### Finding the strain along [100] under uniaxial stress that gives YNb (Cm) a chosen volume per atom

At what strain along [100] under uniaxial stress does the volume per atom of YNb (Cm) come to 24.529 Å³, within 0.005 Å³? Calculations with PBE in Quantum ESPRESSO answer this. The available settings are limited to -3, -2, -1 and 0 %.

At 0 %, the first calculation yields 24.596 Å³. Our current value is too high, and stretching a crystal usually gives it more volume. The search therefore moves to −1 %, which gives 24.558 Å³. The last two runs, joined by a straight line, put the target at roughly −1.8 %. At −2 %, the closest setting to that, the result is 24.526 Å³. This is close enough to the target, and no further runs are needed.

For reference, here are all of these runs again, in the order they were carried out.

```
strain (%),volume per atom (Å³)
0,24.596
-1,24.558
-2,24.526
```